A target minimum direct gap among crystals that contain germanium

Among 9 crystals that contain germanium, the aim is to find a crystal with a minimum direct gap of 1.504 eV, within 0.090 eV. Each candidate is calculated in turn, using BLYP in Quantum ESPRESSO 7.5. A prior relaxation with r2SCAN provided the crystal structures on which these calculations are based.

Already known for every candidate, the mean atomic mass is given in the following table.

| candidate | structure | mean atomic mass (u) |
|---|---|---|
| SiGe5N8 | Pm | 36 |
| Ge2SiN4 | P2_1/m | 33 |
| CsGeBr2Cl | Cm | 80 |
| SiGe | I2_12_12_1 | 50 |
| K2GeSnI6 | Pm | 103 |
| Cd2GeSn2O8 | C2/m | 51 |
| K2GeSnCl6 | Pm | 48 |
| ZrHfTiGeO8 | I-4 | 43 |
| Zn2GeSn2O8 | C2/m | 44 |

Among crystals that contain germanium, earlier results show that those with a higher mean atomic mass mostly have a smaller minimum direct gap. This guides the choice of the next candidate.

The search starts with Cd2GeSn2O8, and the calculation gives 0.890 eV. Since the result lies below the target, a crystal with a lower mean atomic mass is taken next: SiGe5N8, at 36 u, which gives 2.603 eV. Since the result lies above the target, a crystal with a higher mean atomic mass is taken next: SiGe, at 50 u, which gives 0.897 eV. A straight line through the last two results puts the target at a mean atomic mass of about 45 u. Of the remaining candidates, Zn2GeSn2O8 comes closest with 44 u, and it gives 1.417 eV. The result matches the target of 1.504 eV within the tolerance, so the search stops with this crystal.